This search aimed to find, among 10 crystals that contain selenium, one whose effective electron mass came within 0.02 mₑ of 0.55 mₑ. Each candidate was calculated in turn with optB88-vdW using CP2K. The crystal structures had been relaxed with PBE+D3(BJ) before these calculations were made. Values of the band gap for all candidates came from earlier calculations and are shown below.

| candidate | structure | band gap (eV) |
|---|---|---|
| ScSbTeSe2 | R3m | 0.55 |
| W2TeSe3 | P2_1/m | 0.71 |
| Mo4Se7S | P3m1 | 0.58 |
| Mo4SeS7 | P3m1 | 0.59 |
| Bi2SeO5 | Aem2 | 2.75 |
| W2TeSe3 | Pmm2 | 0.82 |
| Hf2Se3S | P3m1 | 0.39 |
| Hf3TeSe2S3 | P31m | 0.40 |
| In3Se2S | Cm | 0.36 |
| ScInSe3 | P3m1 | 0.96 |

Earlier results for crystals that contain selenium showed that those with a larger band gap mostly had a larger effective electron mass, and this guided the choice of candidates. The calculation for Mo4Se7S, the first candidate, gave 0.61 mₑ. Since the result was too high, the next candidate was chosen with a smaller band gap. This was In3Se2S (0.36 eV), which gave 0.08 mₑ. A straight line through the last two results gave about 0.56 eV for the band gap at the target. The candidate left closest to this was ScSbTeSe2, at 0.55 eV, and it gave 0.56 mₑ. This crystal therefore matched the target of 0.55 mₑ, and the search was complete after three runs.